The question is which of 10 crystals that contain magnesium has a volume per atom of 31.443 Å³, within 0.800 Å³. I calculated the volume per atom one candidate at a time with PBE in VASP.

These are the candidates and their mean atomic mass, which I already had.

```
candidate    structure  mean atomic mass (u)
MgCd2Ag        Heusler                  89.2
La2MgP2Te        P-6m2                  81.9
MgMn6Ga3As3      P-6m2                  60.6
MgZnTe2         Pmn2_1                  86.2
MgNi2O4         I4_1/a                  29.4
Li4Mg2SnPb        R-3m                  50.3
Mg3ZnO4           Amm2                  25.3
RbMg2AgF6       P4/mmm                  35.6
MgCuPBr         P4/mmm                  49.7
BaMgC2O6          R-3c                  28.2
```

Earlier results for crystals that contain magnesium suggest that the volume per atom is mostly larger when the mean atomic mass is higher. That guided my choice.

First I calculated MgCuPBr and got 18.870 Å³. That is too low. The next candidate has a higher mean atomic mass. It is MgZnTe2, at 86.2 u, and it gives 31.979 Å³. This crystal is the one I was searching for.